# Finding the pressure that gives BN (P6_3/mmc) a target effective electron mass

At which pressure does the effective electron mass of BN (P6_3/mmc) reach 0.41 mₑ, within 0.01 mₑ? I answer this with PBE calculations in CP2K 2026.2. All structures come from an earlier relaxation with rev-vdW-DF2. My calculations cover 0, 1.5, 3 and 4.5 GPa and nothing else.

The first run, at 0 GPa, gives 0.53 mₑ.
At the extreme setting used first, the computed value is too high. The remaining settings lie on a single side, and 3 GPa is taken next. It gives 0.44 mₑ.
A linear estimate gives about 4.0 GPa. The nearest setting to that is 4.5 GPa, where the result is 0.41 mₑ.
This falls within the tolerance, so I ended the search.

The table below lists all runs described above, in the order I made them.

| pressure (GPa) | electron mass (mₑ) |
|---|---|
| 0 | 0.53 |
| 3 | 0.44 |
| 4.5 | 0.41 |